### Finding the right share of Al replaced by Sc for a target volume per atom in LaYAl2O6 (I-42m)

My question here is simple: what share of Al replaced by Sc brings the volume per atom of LaYAl2O6 (I-42m) to 11.524 Å³, give or take 0.100 Å³? To find out, I ran PBEsol calculations in VASP 6.6.1. Only the following settings could be computed: 0, 25, 50, 75 and 100 %.

At 75 %, the result is 12.008 Å³. The value is above the target. With only one point I cannot yet tell the direction, so my second run is at 100 %, giving 12.555 Å³.

A straight line through the last two runs reaches the target at about 53 %. The nearest setting available is 50 %, and it gives 11.454 Å³. That result lies within the tolerance, so three runs were all it took.